## Finding a crystal with a given density of states near the Fermi level among crystals of space group I4mm

For 8 crystals of space group I4mm, the aim was to find one with a density of states near the Fermi level of 0.390 states/eV per atom, within 0.009 states/eV per atom. The density of states near the Fermi level was obtained one candidate at a time, with rev-vdW-DF2 in CP2K. The calculations were done on structures that had previously been relaxed with r2SCAN. For each candidate, the mean atomic mass, which was known beforehand, is given in the following table.

| candidate | mean atomic mass (u) |
|---|---|
| BaAuSi2Ge | 92.6 |
| Ti3NbMoN5 | 40.2 |
| BaAl2AuGe | 92.2 |
| ZrTi3NbN5 | 39.8 |
| BaIn2AuGe | 127.3 |
| HfTi3NbN5 | 48.5 |
| HfTiNbC3 | 59.2 |
| HfTiVN3 | 53.2 |

The candidates were chosen with the help of earlier results for crystals of space group I4mm, in which a higher mean atomic mass mostly goes together with a lower density of states near the Fermi level. The first calculation was done for BaAl2AuGe and gave a density of states near the Fermi level of 0.284 states/eV per atom. Too low a result was obtained, and the next candidate, HfTiNbC3, was picked for its lower mean atomic mass of 59.2 u. Its result is 0.265 states/eV per atom. The rule of thumb did not hold for HfTiNbC3: its result lies further from the target. So more than the mean atomic mass counts, and further candidates were calculated. To bring the result up, ZrTi3NbN5 was taken next, as its mean atomic mass of 39.8 u is lower. It gave 0.386 states/eV per atom. This crystal is therefore the one that was looked for, and the search was ended there.